Question: which of 12 crystals of space group Cmmm has a formation energy of -0.47 eV/atom, within 0.10 eV/atom? The formation energy is calculated for one candidate at a time with PBE in CP2K.

The table below lists the mean nearest-neighbour distance of each candidate, taken from earlier calculations.

| candidate | mean nearest-neighbour distance (Å) |
|---|---|
| W2SeS6O3 | 2.121 |
| Ta2NbRuO8 | 2.010 |
| ZnGeO2 | 2.017 |
| HfTiSi2 | 2.637 |
| Ta2O5 | 1.934 |
| Sr3Hf2SnO9 | 2.230 |
| W2MoS8O | 2.290 |
| TiTa4Al18W | 2.703 |
| NbAg | 2.743 |
| HfWO4 | 2.034 |
| Nb2Se5 | 2.520 |
| Hf3GeO8 | 2.002 |

Within crystals of space group Cmmm, the mean nearest-neighbour distance and the formation energy have tended to rise together: those with a larger mean nearest-neighbour distance mostly have a higher formation energy. This informs the choice. Starting with Hf3GeO8 gives a formation energy of -3.02 eV/atom. Since the result falls short, HfTiSi2 is chosen for its larger mean nearest-neighbour distance of 2.637 Å. Result: -0.48 eV/atom. That matches the target of -0.47 eV/atom, and the search ends after two runs.